For GaN (wurtzite), the volume per atom depends on the biaxial strain in the (10-10) plane. Runs with r2SCAN in VASP 6.6.1 find the biaxial strain in the (10-10) plane that gives 11.59 Å³, within 0.03 Å³. Only the settings -2, -1, 0, +1 and +2 % can be computed.

The first run, at 0 %, gives 11.43 Å³. The value is too low. We know that stretching a crystal usually gives it more volume. So we move to +2 %. The result is 11.75 Å³.

Drawing a straight line through the last two results points to about +1.0 %. The next run is at +1 %, the nearest possible. It gives 11.59 Å³. This is close enough. The search stops.